Task: find the biaxial strain in the (010) plane at which the mean nearest-neighbour distance of Cd2Ag3BiO6 (C2/m) reaches 2.059 Å, within 0.003 Å. Each run calculates the mean nearest-neighbour distance with PBEsol in the unnamed code. Runs are possible only at -3, -2, -1 and 0 %.

Run 1 at -3 %: 2.053 Å. It is known that stretching a crystal usually moves its atoms apart. As the value so far is too low, -1 % is chosen next and yields 2.081 Å. Next run at -2 %, between -3 % and -1 %, which bracket the target. It gives 2.067 Å. The target 2.059 Å lies between the results for the neighbouring settings -3 % and -2 %, but neither is within the tolerance. The closest is -3 %, with 2.053 Å. A straight line between the two results reaches the target at about -2.6 %.